Finding the pressure at which MgGe2SnO4 (P4mm) reaches a target mean nearest-neighbour distance

At which pressure does the mean nearest-neighbour distance of MgGe2SnO4 (P4mm) reach 2.0672 Å, within 0.0010 Å? This question is answered by calculations with rVV10 in the unnamed code. Runs are available at 0, 1.5, 3 and 6 GPa and at no other settings.

The run at 0 GPa serves as a starting point and gives 2.0887 Å. The value obtained so far is too high. Since pressure usually brings the atoms closer together, the next run uses 1.5 GPa, which gives 2.0822 Å. The last two runs suggest, by a linear estimate, a setting of about 5.0 GPa. The closest one available is 6 GPa, and it yields 2.0666 Å. With this value the target of 2.0672 Å is met within the tolerance, and the search is finished.